The aim is to find the strain along [100] under uniaxial stress at which TiNbMo2 (Imm2) attains a Fermi velocity of 4.390 ×10⁵ m/s (tolerance 0.007 ×10⁵ m/s). Calculations with SCAN in VASP are used to answer this. The geometries were not optimised in these runs but taken from relaxations performed with r2SCAN. Results can be obtained at -1.6, -0.8, 0, +0.8 and +1.6 %. Intermediate or additional settings are not available.

The run at 0 % returns 4.373 ×10⁵ m/s. The first value lies below the target. To determine which way to proceed, a second calculation is made at +0.8 %, giving 4.353 ×10⁵ m/s. The straight line through the previous two results meets the target at about -0.68 %. Taking the nearest available setting, -0.8 %, the value obtained is 4.409 ×10⁵ m/s. No available setting meets the tolerance. The target of 4.390 ×10⁵ m/s lies between the results for -0.8 % and 0 %, which are neighbouring settings, yet neither result is close enough. The nearest is 0 %, with 4.373 ×10⁵ m/s. Linear interpolation between the two results reaches the target at about -0.38 %.